## Biaxial strain in the (001) plane as a control on the Fermi velocity of Al2WMo (C2/m)

At which biaxial strain in the (001) plane does the Fermi velocity of Al2WMo (C2/m) come to 6.58 ×10⁵ m/s, within 0.03 ×10⁵ m/s? We answer this with PBEsol calculations in VASP 6.6.1. Runs are available at -2, -1, 0, +1 and +2 % and at no other setting.

Our first run uses 0 % and returns 6.47 ×10⁵ m/s. The result is too low. One point does not fix the direction, so we test +1 %, which yields 6.32 ×10⁵ m/s. Drawing a straight line through the last two results places the target near -0.7 %. We take -1 %, the nearest setting we can use, and obtain 6.58 ×10⁵ m/s. That meets the target of 6.58 ×10⁵ m/s within the tolerance, and the search stops after three runs.